Out of 9 crystals of space group I4/mmm, we look for one with a minimum direct gap of 2.99 eV, within 0.09 eV, and compute the minimum direct gap one candidate at a time with LDA in Quantum ESPRESSO 7.5. We don't relax the structures in these runs. That step uses PBEsol, a different method, and happens first. Here is the mean atomic mass for all the candidates, known before we begin:

```
candidate   mean atomic mass (u)
Li2Ta2PbO7                 57.91
SrLi2Ta2O7                 47.95
AlIn4N5                    55.63
Ba2ZrS4                    70.59
Mg2CdO3                    34.84
CaO2                       24.03
Pb5Te4S                   157.85
Li3SbO4                    25.82
KCuO                       39.55
```

Among crystals of space group I4/mmm, a higher mean atomic mass mostly goes with a smaller minimum direct gap, judging by earlier results. That guides our choice here. Our first calculation, for AlIn4N5, gives a minimum direct gap of 1.03 eV. That lands too low. We choose CaO2, which has a lower mean atomic mass of 24.03 u, and get 2.93 eV. That matches what we want, so this crystal is our answer.